We determine the share of La replaced by Sc at which the Debye temperature of LaLuS3 (Pnma) reaches 301.63 K, within 5.00 K, using PET-OMAD-S calculations in UPET. Calculations are available only at 25, 50, 75 and 100 %.

Starting at 50 %, we obtain 256.40 K. With the value too low and only one point available, the direction is unclear. A second run at 75 % gives 256.78 K. We continue in the same direction to 100 %, since the previous step did not go far enough. This gives 305.08 K. This result lies within the tolerance, which ends the search after three runs. Exactly 301.63 K would follow at about 98.2 %, by interpolation between the runs.